# Determination of the pressure at which NaLiTa2S6 (R32) attains a specified lattice parameter a

This entry documents a search for the pressure at which NaLiTa2S6 (R32) attains a lattice parameter a of 6.302 Å (tolerance 0.010 Å), using PET-OMAD-S+D3(BJ) in UPET. Results exist for the settings 0, 5, 10, 15 and 20 GPa only. Intermediate settings were not computed.

The first run, at 0 GPa, gives 6.459 Å. As pressure usually shortens the lattice parameters, and the value obtained so far was too high, the search continued with 10 GPa. The result was 6.320 Å.

The last step moved in the right direction but not far enough. The next run, at 15 GPa, gives 6.272 Å. The closest result, 6.320 Å, was obtained with 10 GPa, but it is not within the tolerance. Neither is the result of the neighbouring setting. The two settings, 10 GPa and 15 GPa, give values on either side of 6.302 Å, and a linear estimate places the target at approximately 11.9 GPa.

The table below summarises the runs described above, listed in the sequence in which they were made.

```
pressure (GPa),a (Å)
0,6.459
10,6.320
15,6.272
```